Finding the share of Ga replaced by Al that gives GaN (P4_2/mnm) a wanted maximum zone-centre vibration frequency

The task: find the share of Ga replaced by Al at which GaN (P4_2/mnm) has a maximum zone-centre vibration frequency of 786.82 cm⁻¹, to within 4.00 cm⁻¹. Each run is an r2SCAN calculation in the unnamed code. Keep in mind that runs can be done at 0, 25, 50, 75 and 100 % and nowhere in between.

Start with 75 %: the result is 809.68 cm⁻¹.

This is above the target, but one point does not give a direction. A second run at 25 % gives 769.36 cm⁻¹.

Draw a straight line through the last two results: it hits the target near 47 %. The nearest setting we can use is 50 %, and it gives 789.07 cm⁻¹.

This is within the tolerance, so the search stops here.